For NiCu8Sb3 (I-4m2), the question was which strain along [001] under uniaxial stress would bring the volume per atom to 14.196 Å³, within 0.005 Å³. Runs with PET-MAD-S 1.6 in UPET 0.3.1 were made to settle it. Calculations were limited to the settings -1, -0.5, 0, +0.5 and +1 %.

Starting at -0.5 %, we found 14.177 Å³. At this stage the value was too low. It is known that stretching a crystal usually gives it more volume. The search therefore continued with +0.5 %, and the result was 14.223 Å³. According to a straight line through the two latest points, the target lay near -0.09 %. A run at 0 %, as close to this as possible, gave 14.195 Å³. This was within the tolerance of the target, and the search ended after three runs.